This entry searches 14 films that contain indium for an electron affinity of 4.100 eV within 0.050 eV, calculating one candidate at a time by PBE0@PBE in GPAW 26.7.0. The structures used here had been relaxed beforehand with PBE, not with the method of the calculations themselves.

The band gap of each candidate is known from earlier calculations and is listed below.

| candidate | crystal structure | film | band gap (eV) |
|---|---|---|---|
| AlGaIn2N4(11-20) | P3m1 | 8.4 Å | 2.46 |
| AlGaInN3(11-20) | P3m1 | 9.9 Å | 2.61 |
| In2SeS(100) | Pmn2_1 | 8.2 Å | 2.83 |
| Al2InSb3(11-20) | P3m1 | 6.7 Å | 1.29 |
| YAl2InN4(11-20) | P3m1 | 5.1 Å | 2.50 |
| AlGa2InP4(010) | Cm | 5.9 Å | 1.90 |
| InAs(110) | – | 13 Å, As at the surface | 1.47 |
| InP(110) | zinc blende | 4.2 Å | 3.18 |
| GaInN2(110) | I-42d | 3.4 Å | 3.06 |
| GaIn2N3(100) | Cmc2_1 | 10.4 Å | 1.92 |
| LiInSe2(010) | Pna2_1 | 8.6 Å | 3.42 |
| Ga3In2P5(100) | Imm2 | 4.0 Å | 3.20 |
| Al4InN5(10-10) | – | 14 Å, In at the surface | 2.43 |
| GaInAsP(11-20) | P3m1 | 8.3 Å | 2.62 |

I choose candidates with the help of earlier results for films that contain indium: in these, the band gap and the electron affinity mostly move in opposite directions, so a larger band gap points to a smaller electron affinity.

Beginning with Al2InSb3(11-20), I get 4.184 eV. To bring the value down I take InAs(110), whose band gap of 1.47 eV is larger. It yields 4.067 eV. This crystal fits 4.100 eV, and it ends the search after two runs.